The question is at which biaxial strain in the (0001) plane the mean nearest-neighbour distance of SiGe4Sn3 (P3m1) reaches 2.603 Å, within 0.001 Å. Calculations with PBE in CP2K answer it. The permitted settings are 0, +0.5, +1 and +1.5 %. Runs at other settings are not possible.

Starting at 0 % gives a value of 2.598 Å. It is known that stretching a crystal usually moves its atoms apart. The value reached so far is too low. The next run therefore uses +1 %. Its result is 2.610 Å. The last two runs define a straight line. It meets the target at about +0.42 %. At +0.5 %, the nearest setting, the value is 2.604 Å. This value counts as a match for the target of 2.603 Å. The search ends here.